Which of the crystals that contain tellurium has the wanted minimum direct gap

The question was which of 12 crystals that contain tellurium had a minimum direct gap of 1.253 eV, within 0.090 eV. We calculated the minimum direct gap one candidate at a time, with HSE06 in VASP. The geometries came from an earlier relaxation with PBE. The mean atomic mass was already known for every candidate. It is listed below.

```
candidate,structure,mean atomic mass (u)
TiSn3TeS7,R3m,63.00
La4Te3N2,Pnnm,107.38
Cd5Te2S3,I-4m2,91.34
HgPbTeS,R3m,141.86
Sc2Ge2Te5,Cm,97.02
Mg3TeSeS,P3m1,51.92
Ba6SiTeN2,P-6m2,100.77
ZnHgTeSe,P3m1,118.14
AgInTe2,P-4m2,119.47
ZnPbTe2,P3m1,131.94
Mg5Te2S3,I-4m2,47.29
Li3TaTe4O12,P1,45.21
```

Earlier results for crystals that contain tellurium showed a pattern. Those with a higher mean atomic mass mostly had a smaller minimum direct gap. This guided the choice. We started with Mg5Te2S3. It gave 2.857 eV. Above the target. A crystal with a higher mean atomic mass was needed. We took Sc2Ge2Te5 (97.02 u), which gave 1.743 eV. A straight line through the last two results put the target at a mean atomic mass of about 118.89 u. Of the crystals left, AgInTe2 came nearest, with 119.47 u. It gave 0.540 eV. A linear estimate placed the target at a mean atomic mass of about 106.16 u. Among the remaining crystals, La4Te3N2 was closest at 107.38 u. It came out at 1.302 eV. The crystal matched the target. We stopped here.